The biaxial strain in the (001) plane is sought at which ZnCdSe2 (P-4m2) has a mean nearest-neighbour distance of 2.518 Å (tolerance 0.001 Å). Runs are done with Stillinger-Weber in LAMMPS. Runs can only be made at the following settings: 0, +1, +2 and +3 %.

The initial calculation is made at +3 % and returns 2.537 Å. The result so far is too high, and stretching a crystal usually moves its atoms apart. On that basis the search continues with +2 %, which returns 2.528 Å. A straight line through the two latest points meets the target near +0.9 %, so +1 % is chosen. Result: 2.518 Å. That meets the target of 2.518 Å within the set tolerance, so no further runs are needed.